Using r2SCAN+D3(BJ)-ATM in the unnamed code, we search 14 oxygen vacancies for one with a defect formation energy of 5.597 eV, allowing a deviation of 0.100 eV. Candidates are calculated one at a time. From earlier calculations, the candidates have the following values of maximum shift of a host atom.

| candidate | crystal structure | defect | max. shift of a host atom (Å) |
|---|---|---|---|
| ZrO2 | P2_1/c | O vacancy (4-fold site), cell of 23 atoms | 0.06 |
| BaTiO3 | P4mm | O vacancy (1-fold site), cell of 39 atoms | 0.26 |
| Zr2HfTiSi4O16 | C2 | O vacancy (site 3 of 8), cell of 23 atoms | 0.21 |
| Sc2GaInO6 | Cm | O vacancy (next to 2 Ga), cell of 29 atoms | 0.40 |
| ScAlIn2O6 | P-6m2 | O vacancy (next to 3 Al), cell of 39 atoms | 0.05 |
| Ba2ZrTiO6 | P4mm | O vacancy (next to 2 Zr), cell of 39 atoms | 0.08 |
| GeO2 | P3_221 | O vacancy, cell of 26 atoms | 0.34 |
| ScAl3O6 | R3 | O vacancy (site 2 of 2), cell of 39 atoms | 0.13 |
| Mg2BiSb3O12 | Cmm2 | O vacancy (site 2 of 6), cell of 35 atoms | 0.26 |
| Ba3Ti2SnO9 | Cmm2 | O vacancy (next to 1 Sn and 1 Ti), cell of 29 atoms | 0.24 |
| ScZnAlO4 | R3m | O vacancy (next to 1 Al and 3 Sc), −3% biaxial strain in the (0001) plane, cell of 27 atoms | 0.05 |
| GeSn3O8 | C2/m | O vacancy (site 1 of 3), cell of 35 atoms | 0.40 |
| Al2Ga2SnO8 | C2/m | O vacancy (site 3 of 4), cell of 38 atoms | 0.18 |
| Al2O3 | R3m | O vacancy (site 1 of 3), cell of 34 atoms | 0.12 |

We can narrow the search with a trend seen in earlier results for oxygen vacancies: those with a larger maximum shift of a host atom mostly have a lower defect formation energy.

The first candidate is the O vacancy in Ba3Ti2SnO9, with a defect formation energy of 4.576 eV.

That is too low. Moving to a smaller maximum shift of a host atom, we take the O vacancy in ScAl3O6, whose maximum shift of a host atom is 0.13 Å. Its result is 7.266 eV.

From a linear estimate, a maximum shift of a host atom of about 0.20 Å should hit the target. Of the remaining crystals, the O vacancy in Zr2HfTiSi4O16 is closest at 0.21 Å, and its result is 6.127 eV.

After three runs, the search ends without a match. From the results so far and the rule that guided the search, the crystal we are looking for should have a maximum shift of a host atom between 0.21 Å and 0.24 Å. However, none of the untried candidates falls in that range. The closest result was that of the O vacancy in Zr2HfTiSi4O16, at 6.127 eV.